The question here is which of 14 crystals that contain hafnium has a mean nearest-neighbour distance of 2.1424 Å, within 0.0300 Å. The mean nearest-neighbour distance was calculated with r2SCAN in the unnamed plane-wave code, for one candidate at a time. The table below lists the mean atomic mass of each candidate, which is already known.

\begin{tabular}{lr}
\hline
candidate & mean atomic mass (u) \\
\hline
ZrHfPb2O6 (Fm-3m) & 78 \\
HfMnIrGe (F-43m) & 125 \\
HfTiTa2Nb2C6 (P3m1) & 71 \\
Hf3SiGe2Sn2O16 (Pmm2) & 50 \\
HfNbO4 (I4\_1/a) & 56 \\
Hf3AlC (Cmcm) & 115 \\
Hf2SiGeSe2 (P-4m2) & 103 \\
Hf2Al3C4 (P6\_3/mmc) & 54 \\
HfCu2GeO4 (P-3m1) & 55 \\
ZrHf3CN3 (Amm2) & 85 \\
Hf4SiC3 (P6\_3/mmc) & 97 \\
ZrHfTi2Si8 (Amm2) & 49 \\
ZrHfSi2O8 (C2/m) & 38 \\
HfTi2C3 (Immm) & 52 \\
\hline
\end{tabular}

Among crystals that contain hafnium, a higher mean atomic mass mostly goes with a larger mean nearest-neighbour distance, according to earlier results. This guides which candidate to try next. The search begins with HfMnIrGe. Its mean nearest-neighbour distance is 2.6678 Å. This is too high, so the next candidate should have a lower mean atomic mass. We chose HfTiTa2Nb2C6, with a mean atomic mass of 71 u, which gives 2.2267 Å. The linear estimate based on the last two results is a mean atomic mass of about 61 u. We therefore calculated HfNbO4, whose mean atomic mass of 56 u is the closest among those left, and obtained 1.9985 Å. After three runs, the search was stopped without a match. Read together with the selection rule, the computed values point to a mean atomic mass between 56 u and 71 u, but none of the remaining candidates lies in that range. Of all results, that of HfTiTa2Nb2C6 came closest, at 2.2267 Å.